# A screen of crystals that contain ruthenium for a chosen density of states near the Fermi level

Which of 12 crystals that contain ruthenium has a density of states near the Fermi level of 1.348 states/eV per atom, within 0.030 states/eV per atom? To answer this, we run PBEsol+SOC calculations in VASP 6.6.1, one candidate at a time. For the geometry, we rely on a prior relaxation with PBEsol.

For every candidate, the mean atomic mass is already known. The table shows these values.

| candidate | structure | mean atomic mass (u) |
|---|---|---|
| Ba2SrRuS6 | R-3 | 65.57 |
| CoPdPtRu | Pmmm | 115.38 |
| AlGaCu2Rh2Ru2 | P4mm | 78.97 |
| LaRuSi3 | I4mm | 64.85 |
| PtRu3 | Pmmm | 124.57 |
| Ba2SrRuSe6 | R-3 | 93.72 |
| AlGaNi2Cu2Ru2 | P4mm | 67.92 |
| PtRu | P4/mmm | 148.07 |
| Co6PdRu | Pmm2 | 70.14 |
| MnRu | CsCl type | 78.00 |
| AlGaCo2Cu2Ru2 | P4mm | 67.98 |
| PtRu3 | Imm2 | 124.57 |

Earlier results show a trend for crystals that contain ruthenium. When their mean atomic mass is higher, their density of states near the Fermi level is mostly higher as well, so I let this guide the choice.

1. The first candidate is Ba2SrRuSe6, and its density of states near the Fermi level is 0.831 states/eV per atom.
2. Because the result is too low, we move to a higher mean atomic mass and choose PtRu (148.07 u). Its result is 1.360 states/eV per atom.

The result falls within the tolerance, so this is the crystal the search is after.